Our target is a uniaxial stress of -1.428 GPa for VSi (Amm2), within 0.100 GPa, and the setting to vary is the strain along [001] under uniaxial stress. Each run is a PBE calculation in VASP. Any answer has to come from a short list, since runs are available at -1, -0.5, +0.5 and +1 % and nowhere in between.

The opening run is made at +1 % and returns 1.108 GPa. Because more stretching needs more tensile stress, a value that is too high points towards +0.5 %. Running that setting yields 0.595 GPa. The linear estimate from the two latest runs is about -1.47 %. Running at -1 %, the nearest possible setting, gives -1.459 GPa. That lies within the tolerance, and no further runs are needed.